Which of 8 crystals that contain calcium has an effective electron mass of 1.3 mₑ, within 0.1 mₑ? The effective electron mass is determined for one candidate at a time with VASP using PBE+D3(BJ). Earlier calculations provide the band gap for every candidate, as summarised below.

| candidate | band gap (eV) |
|---|---|
| Ca3Ga2Cl2O5 (I4/mmm) | 2.58 |
| CaClF (P3m1) | 4.70 |
| SrCa2SnF8 (P4mm) | 3.80 |
| CaCdH2F2 (Cmmm) | 3.09 |
| Na2CaH2Cl2 (P4/mmm) | 2.62 |
| CaMgHN (I4_1md) | 1.57 |
| Cs2CaH2Cl2 (P4/mmm) | 3.73 |
| Ca4PI5 (I4/mmm) | 1.98 |

Among crystals that contain calcium, earlier results indicate that a larger band gap mostly goes together with a larger effective electron mass, which served as a guide in selecting the next candidate.

Beginning with Ca4PI5, one obtains an effective electron mass of 0.4 mₑ. As the result falls short of the target, the search turns to a crystal with a larger band gap, namely SrCa2SnF8 (3.80 eV), and obtains 1.3 mₑ. The crystal thus satisfies the requirement, and the search concluded after two runs.